Sought: the thickness of a film with (11-20) faces at which BeCdTeSe (P3m1) has a minimum direct gap of 1.967 eV, within 0.020 eV. Calculations with PBE in VASP. The available settings are limited to 6.2, 8.3, 10.4 and 12.5 Å.

First run at 8.3 Å gives 1.826 eV. The value is too low, and the direction is not yet known. A second run at 12.5 Å gives 1.556 eV. The step went the wrong way. Reversing to 6.2 Å gives 1.967 eV. That matches 1.967 eV within tolerance, and the search stops here, after three runs.

The table lists every run in the order performed.

```
thickness (Å),minimum direct gap (eV)
8.3,1.826
12.5,1.556
6.2,1.967
```